Finding the biaxial strain in the (0001) plane that gives TaMoTe2Se2 (P3m1) the density I want

To find the biaxial strain in the (0001) plane at which TaMoTe2Se2 (P3m1) has a density of 7.94 g/cm³ (within 0.01 g/cm³), I ran a series of rev-vdW-DF2 calculations with VASP. We can run the calculation at 0, +0.8, +1.6 and +2.4 % and at no other setting.

The first run, at 0 %, gives 8.04 g/cm³. Because stretching a crystal usually lowers its density, a result that is too high points toward +1.6 %. Running that setting gives 7.85 g/cm³. Following a linear estimate based on the last two runs, the target lies near +0.84 %. The nearest available choice, +0.8 %, gives 7.94 g/cm³. This is close enough to the target of 7.94 g/cm³, and the search ends after three runs.